### Crystals of three elements screened by band gap

Among 10 crystals of three elements, one is sought whose band gap lies within 0.100 eV of 1.464 eV. Each candidate is calculated in turn with PBE+U in Quantum ESPRESSO. Geometries were taken from a prior relaxation with LDA.

The candidates with their known mean atomic mass are as follows.

| candidate | structure | mean atomic mass (u) |
|---|---|---|
| Cu2HgO4 | I4_1/amd | 56 |
| MgZnO2 | P4/mmm | 30 |
| AlCuO2 | R-3m | 31 |
| MgHfO3 | P4mm | 50 |
| LiAlO2 | R-3m | 16 |
| MgZrO3 | P4mm | 33 |
| MgTiO3 | P4mm | 24 |
| MgSnO3 | P4mm | 38 |
| AlAuO2 | R-3m | 64 |
| AlAgO2 | R-3m | 42 |

Within crystals of three elements, the mean atomic mass and the band gap have so far tended to move in opposite directions, those with a higher mean atomic mass mostly having a smaller band gap. This informs the selection.

The search starts with MgZnO2, which gives 2.216 eV.

Too high. Moving to a higher mean atomic mass, the search takes MgSnO3, whose mean atomic mass is 38 u, and obtains 1.514 eV.

This is the crystal that was sought, and the search ends.